### Biaxial strain in the (001) plane and the volume per atom of Fe3NiSi (P2_13)

The biaxial strain in the (001) plane required for Fe3NiSi (P2_13) to have a volume per atom of 11.492 Å³, within a tolerance of 0.020 Å³, is found through a series of SevenNet-l3i5 calculations in SevenNet. Runs can be carried out at 0, +1.2, +2.4 and +3.6 %, and at no other setting.

A first calculation at 0 % yields 11.368 Å³.

Physical reasoning fixes the next step. The present value is too low, and stretching a crystal usually gives it more volume, so the search continues with +1.2 %, giving 11.481 Å³. This is within the tolerance, and the search ends after two runs.